The aim is to find, among 14 crystals of space group Pmmm that contain platinum, a crystal with a mean nearest-neighbour distance of 2.545 Å, allowing 0.009 Å. Calculations with PBE in VASP 6.6.1 are done for one candidate after another. We start from the mean atomic mass of the candidates, which is known and listed here.

| candidate | mean atomic mass (u) |
|---|---|
| Fe2Co3Pt3 | 109 |
| FePt3 | 160 |
| FeNiPdPt | 104 |
| MnFePd5Pt | 105 |
| Al4NiPtIrRu | 82 |
| FeNiAuPt | 127 |
| Ni2PdPt | 105 |
| Pd5Pt | 121 |
| NiCuAgPt | 106 |
| Fe2CoNi2Pd2Pt | 87 |
| Pd3Pt3Si2 | 120 |
| MnCoNi5Pt | 75 |
| PtRhO4 | 60 |
| Fe2PdPt | 103 |

Earlier results give a useful pointer here: among crystals of space group Pmmm that contain platinum, those with a higher mean atomic mass tend, in most cases, to have a larger mean nearest-neighbour distance as well.

1. For Fe2CoNi2Pd2Pt, the first candidate, the calculated mean nearest-neighbour distance is 2.591 Å.
2. As the value is too high, the next candidate should have a lower mean atomic mass. For Al4NiPtIrRu, with 82 u, the calculation gives 2.559 Å.
3. This is too high, so a crystal with a lower mean atomic mass is chosen next: MnCoNi5Pt, with a mean atomic mass of 75 u. It gives 2.527 Å.

After three runs, the search closes without finding the crystal it was looking for. Judging from the results and the guiding rule, that crystal should have a mean atomic mass somewhere between 75 u and 82 u, yet no remaining candidate lies in this interval. The nearest value obtained was 2.559 Å, for Al4NiPtIrRu.